On the strain along [111] under uniaxial stress required for a given volume per atom of PtSn2 (fluorite)

This problem asks for the strain along [111] under uniaxial stress that brings the volume per atom of PtSn2 (fluorite) to 22.514 Å³, within 0.020 Å³. Each run is an r2SCAN calculation in the unnamed code. Runs are possible at -3, -1.5, 0, +1.5 and +3 %, and at no intermediate or other setting.

The search begins at +3 %, where the result is 22.828 Å³. With the value too high, the choice of the next setting follows from physics: stretching a crystal usually gives it more volume. The run at 0 % gives 22.722 Å³.

The change was in the right direction but too small. Moving further, to −1.5 %, gives 22.622 Å³. A straight line through the last two runs reaches the target at about −3.1 %. The nearest available setting is −3 %, which gives 22.505 Å³. The target is thus met within the tolerance, and the search concludes after four runs.

The runs described above are listed in the table below, in the order in which they were carried out.

```
strain (%)  volume per atom (Å³)
3                         22.828
0                         22.722
−1.5                      22.622
−3                        22.505
```